Finding the share of Pt replaced by Ag at which PtSi (Pnma) reaches a target distance to the site's neighbours

We search for the share of Pt replaced by Ag at which the distance to the site's neighbours of PtSi (Pnma) equals 2.7601 Å within 0.0030 Å, using PBE in VASP 6.6.1. Runs can only be done at 0, 6.25, 12.5 and 25 %. Nothing in between is available.

We start at 6.25 % and obtain 2.7299 Å. Too low so far, and one run alone gives no direction. At 12.5 %, the second run yields 2.7308 Å. The value moved toward the target without reaching it. Going further, to 25 %, gives 2.7609 Å. This lies within the tolerance, and the search ends.